### Searching crystals that contain cadmium for a given band gap

Which of 12 crystals that contain cadmium has a band gap of 1.7 eV, within 0.1 eV? The band gap is calculated with HSE06 in VASP 6.6.1, one candidate at a time. The crystal structures were relaxed beforehand with r2SCAN. Candidates with their known mean atomic mass:

```
candidate            mean atomic mass (u)
Cd3HgTe4 (P-43m)                    131.0
BeCd2Se3 (Cc)                        78.5
MnCdS2 (Cm)                          57.9
Cd6SeS5 (P3m1)                       76.1
MgCdPb2O4 (P4mm)                     76.9
ZnCd2Se3 (Cc)                        87.9
Cd2PbS3 (P-3m1)                      88.0
TiCdCu2Te4 (I-42m)                   99.7
CdAg2HgAs2S6 (P1)                    72.6
CdCu2SnTeSe3 (Ama2)                  90.3
Cd7Pd3 (Im-3m)                      110.6
Cd4Se3S (P4/mmm)                     89.8
```

The choice is guided by earlier results for crystals that contain cadmium: where the mean atomic mass is higher, the band gap is mostly smaller.

1. Starting with CdCu2SnTeSe3 gives 0.4 eV.
2. Since the value is too low, CdAg2HgAs2S6 is tried next for its lower mean atomic mass of 72.6 u. It gives 2.3 eV.
3. The last two results, joined by a straight line, reach the target at a mean atomic mass of about 78.2 u. Of those left, BeCd2Se3 (78.5 u) is closest. It gives 2.3 eV.
4. Since the value is too high, Cd4Se3S is tried next for its higher mean atomic mass of 89.8 u. It gives 0.4 eV.
5. That is too low, so the next candidate has a lower mean atomic mass: ZnCd2Se3, at 87.9 u. It gives 1.8 eV.

The result lies within the tolerance, so this is the crystal being sought.